We sought the biaxial strain in the (001) plane at which the volume per atom of Zn2Hg2TeSeS2 (Pm) reached 26.70 Å³ to within 0.02 Å³, using PET-OMat-S calculations in UPET 0.3.1. The search was limited to the settings for which runs were possible, namely -1.5, -1, -0.5 and 0 %.

A first run at -1.5 % gave 26.26 Å³.

So far the value had been too low. As stretching a crystal usually gives it more volume, the search continued at -0.5 %, where the result was 26.53 Å³.

A straight line through the last two runs reached the target at about +0.13 %. The nearest available setting was 0 %, which gave 26.69 Å³.

This was within the tolerance, and the search ended after three runs.

The runs are listed below in the order in which they were done.

| strain (%) | volume per atom (Å³) |
|---|---|
| -1.5 | 26.26 |
| -0.5 | 26.53 |
| 0 | 26.69 |